Using LAMMPS with rigid-ion Morse, we look for the biaxial strain in the (001) plane at which the density of ZnCoO2 (Cm) comes to 5.49 g/cm³, to within 0.01 g/cm³. Sampling is restricted to -2.25, -1.5, -0.75 and 0 %, with nothing in between.

At -0.75 %, the first run gives 5.54 g/cm³.

The value so far is too high. Since stretching a crystal usually lowers its density, the next run moves to 0 %, which gives 5.49 g/cm³.

The target of 5.49 g/cm³ is met within the tolerance, and the search is complete after two runs.